To see where the minimum direct gap of MgSc4ZnSe8 (F-43m) comes to 0.27 eV within 0.01 eV, I varied the biaxial strain in the (001) plane and calculated each case with LDA in CP2K. The structures themselves come from an earlier relaxation with PBEsol. Runs are possible only at -3, -2, -1 and 0 %.

Starting at 0 %, I got a value of 0.33 eV. The value from my first run was too high, and that run had used the last setting available in that direction. That left one side only, so I tried −1 % and got 0.30 eV. Following a straight line through the last two results, I expected the target near −2.0 %. So I tried −2 %, the nearest setting, and got 0.27 eV. This is close enough to 0.27 eV, and the search ended with that run.

I have put all of these runs in a table below, in the order they were done.

```
strain (%)  minimum direct gap (eV)
0                              0.33
−1                             0.30
−2                             0.27
```